Target: a density of 5.792 g/cm³, within 0.200 g/cm³. Candidates: 13 crystals of space group R-3m. Method: PBE in the unnamed plane-wave code, one crystal per run.

The candidates and their known mean atomic mass are listed below.

| candidate | mean atomic mass (u) |
|---|---|
| Se | 79 |
| Si2Br | 45 |
| Bi2Te2O3 | 103 |
| GaIn2P3 | 65 |
| Al4Ru3 | 59 |
| Se2O | 58 |
| K3NaTe2 | 66 |
| B5C2 | 11 |
| B4N | 11 |
| Ag | 108 |
| Be2Si3 | 20 |
| MoSi5 | 39 |
| Ga3P | 60 |

For crystals of space group R-3m, previous results indicate that the density mostly rises with the mean atomic mass: a higher mean atomic mass tends to mean a higher density. The choice of candidate follows this trend.

The calculation for Bi2Te2O3, our first candidate, returns 7.475 g/cm³.

To bring the value down toward the target, we try a lower mean atomic mass. K3NaTe2, at 66 u, gives 1.612 g/cm³.

To bring the value up toward the target, we try a higher mean atomic mass. Se, at 79 u, gives 5.790 g/cm³.

That meets the requirement, and this crystal is the one the search was after. The search took three runs.